A defect formation energy of 6.75 eV, within 0.30 eV, is the target of this search among 9 point defects in crystals that contain nitrogen. For each candidate, the defect formation energy is obtained from a separate r2SCAN calculation in VASP 6.6.1. Values of outward shift of the neighbours from earlier calculations are given for each candidate in the following table.

```
candidate  crystal structure                                             defect  mean outward shift of neighbours (Å)
Ga8As7N                   R3   N-on-As antisite (site 2 of 3), cell of 32 atoms                                  −0.4
Hf2TiCN2               P-3m1                  N-on-C antisite, cell of 24 atoms                                   0.0
Zr3Si3N8                  R3                       Si vacancy, cell of 27 atoms                                   0.5
CaN2                  I4/mmm                       Ca vacancy, cell of 23 atoms                                   0.0
TaW2CN2                 P3m1          W vacancy (next to 6 N), cell of 23 atoms                                   0.1
Ge5SnN8                   Pm         Ge vacancy (site 4 of 5), cell of 27 atoms                                   0.1
Al2InN3               Cmc2_1  In-on-Al antisite (site 1 of 2), cell of 24 atoms                                   0.2
TaMoCN                 P-6m2                        C vacancy, cell of 31 atoms                                   0.1
Ta2Nb2CN3               P3m1         Ta vacancy (next to 6 N), cell of 31 atoms                                   0.1
```

In earlier results for point defects in crystals that contain nitrogen, the defect formation energy is mostly higher when the outward shift of the neighbours is larger. The selection of candidates is based on this. For the Ta vacancy in Ta2Nb2CN3, the first candidate, the calculated defect formation energy is 3.70 eV. The last result falls short of the target. A candidate with a larger outward shift of the neighbours is therefore calculated: the In-on-Al antisite in Al2InN3 (0.2 Å), which yields 3.52 eV. Contrary to expectation, the In-on-Al antisite in Al2InN3 gives a value further from the target. This indicates that the outward shift of the neighbours is not all that counts, and further candidates are considered. A larger outward shift of the neighbours is sought in the next candidate because the last result lies below the target. This leads to the Si vacancy in Zr3Si3N8, with 0.5 Å, which gives 6.92 eV. This crystal is therefore accepted as the one looked for, and the search is concluded.